Which of 11 crystals that contain silicon comes to a transverse speed of sound of 3.72 km/s, within 0.10 km/s, is found by calculating the candidates one after another with PBE in VASP 6.6.1. We already know the mean atomic mass of all candidates. The table lists it.

```
candidate,mean atomic mass (u)
ZrTaSi2 (Pmmm),82.09
HfSiC2 (P-4m2),57.65
Zr5SiN8 (F-43m),42.59
NbVSi2 (Pmmm),50.00
MnSi2 (I4/mmm),37.04
Ru2SiAs (Heusler),76.29
HfSi3O8 (P2/m),32.56
SnSiO3 (cubic perovskite),38.96
SiSe2 (I-42d),62.01
SiSnN2O (Cc),38.16
Hf4SiGeSn2O16 (Pmmm),54.50
```

Among crystals that contain silicon, a higher mean atomic mass has mostly gone together with a lower transverse speed of sound in earlier results, and the search makes use of this. First in line is HfSi3O8, with a result of 5.20 km/s. The last result lies above the target, which calls for a higher mean atomic mass. The candidate HfSiC2, at 57.65 u, yields 2.45 km/s. Following a straight line through the latest pair of results gives a mean atomic mass of about 46.06 u. At 42.59 u, Zr5SiN8 is the closest candidate left, and it gives 3.79 km/s. This is close enough to the target of 3.72 km/s, so this crystal is the one the search was looking for, found after three runs.